The question is which biaxial strain in the (0001) plane brings the isotopically pure lattice thermal conductivity at 300 K of B (R-3m) to 146 W/(m K), within 2 W/(m K). Each run uses PBEsol in VASP. Available settings for runs: -3, -2, -1 and 0 %, and none in between.

The first run, at 0 %, gives 133 W/(m K). The first run sat at the edge of the settings and fell short. Only one side is left to try. −1 % comes next and yields 141 W/(m K). A linear estimate from the last two runs puts the target near −1.6 %. The closest setting, −2 %, yields 149 W/(m K). Neither −2 % nor −1 % gives a result within tolerance of the target, 146 W/(m K), although the target lies between their results. The nearer one is −2 % (149 W/(m K)). By a straight line between the two, the target would be reached at about −1.6 %.

The runs above, in sequence:

```
strain (%)  lattice thermal conductivity at 300 K, single isotopes (W/(m K))
0                                                                        133
−1                                                                       141
−2                                                                       149
```